The question addressed here was at which pressure the band gap of K4CdAs2 (R-3m) would equal 1.68 eV to within 0.02 eV. It was answered with HSE06@PBE calculations in GPAW 26.7.0. These calculations were performed on structures previously relaxed with r2SCAN. The grid of settings comprised 0, 2, 4 and 6 GPa only.

At 0 GPa, the initial calculation yielded 1.20 eV. A value that was too low came from the first run, which used an extreme setting. The remaining settings all lay on one side, so 4 GPa was taken next, with a result of 1.56 eV.

A straight line through the last two runs reached the target at about 5.3 GPa. The nearest available setting was 6 GPa, which gave 1.68 eV. The value was within the tolerance, and the search was complete after three runs.